The task is to find the strain along [11-20] under uniaxial stress that brings the volume per atom of CoO (R-3m) to 8.605 Å³, within 0.010 Å³. Each run is a calculation with PBEsol in VASP. Only the settings -3.6, -2.4, -1.2 and 0 % can be computed. Values between them are not available.

The first run, at 0 %, gives 8.722 Å³. So far the result is too high. It is known that stretching a crystal usually gives it more volume. The search therefore moves to −2.4 %. The value there is 8.626 Å³. This moved toward the target but stopped short. A run further along, at −3.6 %, gives 8.574 Å³. Neither −3.6 % nor −2.4 % gives a result within the tolerance, although the target of 8.605 Å³ lies between them. No other setting lies in between. The closest result is 8.626 Å³, from −2.4 %. A straight line between the two points meets the target near −2.9 %.